Search over biaxial strain in the (010) plane for a target minimum direct gap in W3MoS8 (Pmm2)

For W3MoS8 (Pmm2) we set out to find the biaxial strain in the (010) plane at which its minimum direct gap reaches 1.841 eV, within 0.006 eV, by calculation with HSE06@PBE in GPAW. We took the crystal structures as relaxed earlier with PBE+D3(BJ). The set of settings we were able to run comprises -1.5, -1, -0.5 and 0 % and nothing else.

The search opened with a run at 0 %, which gave 1.965 eV. After the first run, made at an extreme of the range, came out too high, the direction of the search was fixed, and the following run at −0.5 % produced 1.919 eV. A linear estimate from the latest two points places the target at roughly −1.35 %, and the run at the nearest setting, −1.5 %, returned 1.842 eV. The result matches the target of 1.841 eV within the tolerance, and with three runs made the search was finished.